### Finding the strain along [0001] under uniaxial stress that gives BaAlGeH (P3m1) the wanted transverse strain

The question here is which strain along [0001] under uniaxial stress gives BaAlGeH (P3m1) a transverse strain of -0.109 %, within 0.020 %, and we settled it with PBEsol calculations in SIESTA 5.4.2. Calculations are available only at -1.6, -0.8, +0.8 and +1.6 %, so the answer is limited to these settings.

We started at -1.6 %, which gives 0.261 %. It is known that a crystal that is stretched in one direction usually shrinks across it. As the value so far is too high, the search turned to +0.8 %, where the result was -0.121 %. That is close enough to the target, -0.109 %, and the search stops here after two runs. To reach exactly -0.109 %, the interpolated setting would be about +0.725 %.